The task is to find out at which pressure the mean nearest-neighbour distance of LuYAl2O6 (P4/mmm) equals 1.9528 Å, within 0.0020 Å, using calculations with PBEsol in VASP 6.6.1. We can only run the calculations at the following settings: 0, 4, 8 and 16 GPa. Values in between are not available.

For a start, we try 0 GPa, which gives 1.9762 Å. The value so far is too high. Since pressure usually brings the atoms closer together, the next run uses 8 GPa, and it gives 1.9540 Å. That is close enough to the target of 1.9528 Å, so the search stops here after two runs.